Share of Te replaced by S and the lattice parameter a of FeTe2 (Pa-3): locating a target value

Exercise: at which share of Te replaced by S does the lattice parameter a of FeTe2 (Pa-3) reach 5.54 Å, within 0.04 Å? We answer this with calculations using PBE in VASP 6.6.1. The allowed settings are 0, 12.5, 62.5, 87.5 and 100 %. We cannot run a calculation at any other setting.

The first run is at 100 %. It gives 5.40 Å.

Since the first run sits at the end of the range and gives a value that is too low, only one direction is open. We try 87.5 %. This gives 5.54 Å.

The result lies within the tolerance. We are done after two runs.